Which of 10 crystals that contain nitrogen has a minimum direct gap of 4.33 eV, to within 0.10 eV? We calculate the minimum direct gap for one candidate at a time, using PBE0@PBE in GPAW. Before these calculations, the crystal structures were relaxed with a different method, PBEsol. We can make use of the mean atomic mass, which is known for every candidate and given in this table.

```
candidate,mean atomic mass (u)
Ge2SiN4 (Imma),32.8
HfSi5N8 (I-4),30.8
AlIn4BN6 (P3m1),48.4
Al4N3F3 (C2),20.7
AlGa2N3 (P6_3mc),34.7
ZnSiN2 (Pna2_1),30.4
GaIn2BN4 (Pm),45.8
Al5In3N8 (P3m1),37.0
MgGeN2 (Pna2_1),31.2
AlGa3In2N6 (P3m1),45.8
```

For crystals that contain nitrogen, earlier results suggest that the minimum direct gap is mostly smaller where the mean atomic mass is higher. This is our guide in choosing the next candidate. Our first calculation is for ZnSiN2, and it gives 5.91 eV. Since the value is too high, we look for a higher mean atomic mass. Al5In3N8 has 37.0 u, and its result is 2.12 eV. A straight line through the last two results puts the target at a mean atomic mass of about 33.2 u. Of the crystals left, Ge2SiN4 comes nearest, with 32.8 u, and it gives 4.34 eV. That is close enough to the target of 4.33 eV, so the search ends with this crystal.